Calculations with PBE (SIESTA 5.4.2) were used to establish which biaxial strain in the (100) plane brings the mean nearest-neighbour distance of TiVSi4 (F222) to 2.5226 Å, with a tolerance of 0.0030 Å. Runs are restricted to -2, -1, 0, +1 and +2 %.

At 0 %, the initial value is 2.5078 Å. So far the result is too low, and stretching a crystal usually moves its atoms apart. The search therefore moves to +2 %, where the value is 2.5405 Å. The linear estimate based on the last two runs is about +0.9 %. Running at the nearest available setting, +1 %, yields 2.5243 Å. Since this is within the tolerance, no further runs are needed, and the search is complete after three runs.

Listed in the following table, in the order in which they were carried out, are all runs described above.

\begin{tabular}{lr}
\hline
strain (\%) & mean nearest-neighbour distance (Å) \\
\hline
0 & 2.5078 \\
2 & 2.5405 \\
1 & 2.5243 \\
\hline
\end{tabular}